### Finding a prescribed formation energy within crystals of space group P6_3/mmc

The task is to find, among 10 crystals of space group P6_3/mmc, a crystal whose formation energy is −1.50 eV/atom, with a tolerance of 0.08 eV/atom. Each candidate is calculated in turn using SevenNet-l3i5+D3(BJ) in SevenNet.

The table below gives the mean atomic mass of each candidate, which is known in advance.

<table>
<tr><th>candidate</th><th>mean atomic mass (u)</th></tr>
<tr><td>Na2MgPb</td><td>69</td></tr>
<tr><td>Rb3Cr2Cl9</td><td>49</td></tr>
<tr><td>Rb3Mo2Cl9</td><td>55</td></tr>
<tr><td>ScInO3</td><td>42</td></tr>
<tr><td>GaSe</td><td>74</td></tr>
<tr><td>TiO2</td><td>27</td></tr>
<tr><td>Na2CO3</td><td>18</td></tr>
<tr><td>Rb3W2Cl9</td><td>67</td></tr>
<tr><td>MoSe2</td><td>85</td></tr>
<tr><td>BaAgBi</td><td>151</td></tr>
</table>

For crystals of space group P6_3/mmc, previous results indicate that the formation energy is mostly higher where the mean atomic mass is higher. The search makes use of this when choosing the next crystal.

First, TiO2 is calculated, giving −2.91 eV/atom. The result is below the target. We therefore move to a higher mean atomic mass and take MoSe2 (85 u), which gives −0.69 eV/atom. The last two results, taken on a straight line, point to a mean atomic mass of about 64 u. We therefore take Rb3W2Cl9, whose mean atomic mass of 67 u is nearest, and obtain −1.45 eV/atom. This crystal is therefore the one we were looking for, and no further candidates need checking.